## Searching crystals that contain magnesium for a target band gap

This search goes through 9 crystals that contain magnesium one at a time, calculating the band gap with LDA in GPAW 26.7.0, until one reaches 1.525 eV within 0.070 eV. Before the calculations, the structures were relaxed using r2SCAN.

The candidates with their known mean atomic mass:

| candidate | mean atomic mass (u) |
|---|---|
| Mg2SiSnO6 (Cm) | 29 |
| CaMg2Pb (P4/mmm) | 74 |
| MgSnS3 (Cm) | 48 |
| MgAu2GeSe4 (I-42m) | 101 |
| MgMn6GeSn5 (P6mm) | 78 |
| Mg2Sb3AsO12 (Cmm2) | 38 |
| Mg3HgSe2S2 (Cm) | 62 |
| Mg2SeS (R-3m) | 40 |
| Mg2GeSnSe6 (R3) | 71 |

Going by earlier results for crystals that contain magnesium, candidates with a higher mean atomic mass should mostly have a smaller band gap, so the choice is made on that basis. First up is Mg2SiSnO6: its band gap comes out at 2.110 eV. The result is above the target, so we moved to Mg2SeS, whose mean atomic mass is higher at 40 u. It gives 1.795 eV. A linear estimate from the last two points suggests a mean atomic mass near 49 u. The closest remaining candidate is MgSnS3, at 48 u, giving 0.759 eV. The search ends without a match. Judging by the results so far and the rule that guided the search, the crystal sought should have a mean atomic mass between 40 u and 48 u, but none of the untried candidates falls within that range. The closest result was that of Mg2SeS, at 1.795 eV.